The minimum optical phonon frequency of crystals that contain cadmium and a search for a target value

Which of 15 crystals that contain cadmium has a minimum optical phonon frequency of 75.1 cm⁻¹, within 3.0 cm⁻¹? Calculations in VASP with PBEsol answer this, one candidate after another. We already have the volume per atom of each candidate from earlier calculations. The values are as follows.

\begin{tabular}{lrr}
\hline
candidate & structure & volume per atom (Å³) \\
\hline
SrCdF4 & P4/nmm & 14.48 \\
Cd7Pb & P4/mmm & 22.40 \\
BaSrCdAs2 & P3m1 & 29.86 \\
LiInCd2Se4 & I-42m & 27.06 \\
CdHg2Te2S & P3m1 & 31.30 \\
MgCdO2 & I-42d & 13.88 \\
InCdSbS & R3m & 29.81 \\
YCdAg2 & Heusler & 20.21 \\
CdSnTe2 & P4/mmm & 28.89 \\
Mg3CdTeS3 & P3m1 & 25.49 \\
CdTeO4 & Pmn2\_1 & 14.67 \\
Cd5TeSeS3 & R3m & 27.21 \\
Cd2AsI & R3m & 32.65 \\
Zn3CdSe3S & R3m & 22.93 \\
MgCd3O4 & Pmmm & 12.25 \\
\hline
\end{tabular}

Within crystals that contain cadmium, crystals with a larger volume per atom mostly show a lower minimum optical phonon frequency. This comes from earlier results. It guides which candidate we try.

First, Cd7Pb is calculated. Its minimum optical phonon frequency is 30.2 cm⁻¹. This is below the target. A smaller volume per atom should help. MgCd3O4 has a volume per atom of 12.25 Å³, and its result is 75.5 cm⁻¹. The value meets the target of 75.1 cm⁻¹. The search ends with this crystal.